The strain normal to the plane of AlBN2 (P-4m2) as a function of biaxial strain in the (100) plane

For AlBN2 (P-4m2), the strain normal to the plane depends on the biaxial strain in the (100) plane. We look for the setting that gives 0.4 %, within 0.1 %, using r2SCAN in GPAW. Runs can only be made at -2, -1, +1 and +2 %.

At +1 %, the starting point, the value comes out as -0.4 %. Here the result is too low. Since a crystal that is stretched in a plane usually gets thinner across it, we can tell where to look rather than guess. The next run uses -2 %, and it yields 0.8 %. Following the straight line through the last two runs leads to about -1.0 %. So the next run is at -1 %, which yields 0.4 %. That is close enough to 0.4 %, and we can stop here.